## Finding the pressure that gives Zr2Hf3N5 (R-3m) a chosen mean nearest-neighbour distance

We want to know at which pressure the mean nearest-neighbour distance of Zr2Hf3N5 (R-3m) comes to 2.220 Å, allowing a deviation of 0.001 Å. Calculations with r2SCAN in VASP 6.6.1 give the answer. You may choose only among 0, 4, 8 and 12 GPa, since no other settings can be run.

The first run, at 0 GPa, gives 2.247 Å. At this point the value is too high. It is known that pressure usually brings the atoms closer together, so the search moves to 8 GPa. The result there is 2.229 Å. The last two runs define a straight line, which crosses the target at about 12.0 GPa. At 12 GPa, the nearest available setting, the result is 2.220 Å. With this result close enough to 2.220 Å, the search ends after three runs.

Here is an overview of all the runs, given in the same order as they were made.

| pressure (GPa) | mean nearest-neighbour distance (Å) |
|---|---|
| 0 | 2.247 |
| 8 | 2.229 |
| 12 | 2.220 |